To find a longitudinal speed of sound of 3.3 km/s, within 0.1 km/s, among 10 crystals that contain beryllium, we calculate the longitudinal speed of sound of single candidates in turn, with SevenNet-0 in SevenNet.

For each candidate, the table lists the volume per atom from earlier calculations.

```
candidate     structure  volume per atom (Å³)
Zn2Be2SeS3         P3m1                  18.2
BeTe        zinc blende                  22.8
TiBeCo2         Heusler                  10.9
BeFeCoSi          F-43m                   9.7
Be3HgS4            P3m1                  17.0
BeCu3Te4          P-43m                  24.7
Be2AlNi3          P-3m1                  10.0
ZnBeS2             P3m1                  17.4
Be6BiAsP2          Fmm2                  15.0
Be3CdTe2S2         Cmm2                  21.2
```

We let earlier results for crystals that contain beryllium guide the choice. In those, a larger volume per atom mostly came with a lower longitudinal speed of sound.

The search opens with BeTe. Its longitudinal speed of sound is 4.0 km/s. The result is above the target. We therefore try BeCu3Te4, with a larger volume per atom of 24.7 Å³, and obtain 3.3 km/s. BeCu3Te4 meets the target with 3.3 km/s, close enough to 3.3 km/s, after two runs.